This search concerns 9 crystals of space group Pc, of which one with a transverse speed of sound within 0.1 km/s of 4.3 km/s is to be found. Each candidate is evaluated separately in UPET with PET-OMat-S.

For guidance, the mean atomic mass of every candidate, known in advance, is tabulated below.

```
candidate   mean atomic mass (u)
HfWO4                      71.05
Zn2GeSnN4                  47.27
CoNiRhRu                   80.40
ZrWO4                      56.51
ZnCd2WN4                   66.26
Fe3CoB4                    33.71
Mg2GeSnN4                  37.00
Mg2SiSnN4                  31.43
Li2AlGaSe4                 53.31
```

Among crystals of space group Pc, a higher mean atomic mass has mostly been found together with a lower transverse speed of sound in earlier results, and the search is guided accordingly. The search begins with HfWO4, giving 2.9 km/s. Being below the target, the result points to a lower mean atomic mass. For Mg2GeSnN4 (mean atomic mass 37.00 u), the calculation gave 4.0 km/s. To bring the value up, the next pick had a lower mean atomic mass. It was Mg2SiSnN4, whose mean atomic mass was 31.43 u, and the result was 4.3 km/s. This crystal reproduces 4.3 km/s within the tolerance and is therefore the one that was looked for.